Among 14 crystals of space group P4/mmm, one is sought whose degree of spin polarisation near the Fermi level equals 24.0 % to within 3.0 %. Calculations with PBE in CP2K 2026.2 are made for a single candidate at a time. Each structure had already been relaxed with LDA, and these calculations were performed on the resulting geometries. Each candidate's mean atomic mass is known beforehand and is given in the table below.

```json
[
  {"candidate": "Fe2SnPbO6", "mean atomic mass (u)": 53.4},
  {"candidate": "MnZn2Ni", "mean atomic mass (u)": 61.1},
  {"candidate": "TiMnPb2O6", "mean atomic mass (u)": 61.3},
  {"candidate": "HfTa2Fe", "mean atomic mass (u)": 149.1},
  {"candidate": "ZrTa2Fe", "mean atomic mass (u)": 127.2},
  {"candidate": "SrFe2PbO6", "mean atomic mass (u)": 50.3},
  {"candidate": "Mn6ZnCuN2", "mean atomic mass (u)": 48.7},
  {"candidate": "Mn6ZnAgN2", "mean atomic mass (u)": 53.1},
  {"candidate": "La2ScFeO6", "mean atomic mass (u)": 47.5},
  {"candidate": "MnAl2Ni", "mean atomic mass (u)": 41.9},
  {"candidate": "La2AlFeO6", "mean atomic mass (u)": 45.7},
  {"candidate": "Mn6ZnInN2", "mean atomic mass (u)": 53.8},
  {"candidate": "Mn6ZnAuN2", "mean atomic mass (u)": 62.0},
  {"candidate": "Ba2TiMnO6", "mean atomic mass (u)": 47.3}
]
```

Previous results show a tendency, within crystals of space group P4/mmm, for a higher mean atomic mass to go with a lower degree of spin polarisation near the Fermi level. This informs the order in which candidates are examined.

The search starts with ZrTa2Fe, which gives 1.9 %.

Since the result is below the target, Mn6ZnAuN2 is chosen next for its lower mean atomic mass of 62.0 u. Its result is 0.6 %.

Mn6ZnAuN2 does not follow the expected trend: its result is further from the target. The mean atomic mass alone is therefore not a reliable guide, and the search carries on. With the value below the target, a candidate with a lower mean atomic mass is needed, and MnAl2Ni (41.9 u) gives 24.9 %.

The result is within tolerance of the target, which identifies this as the crystal sought.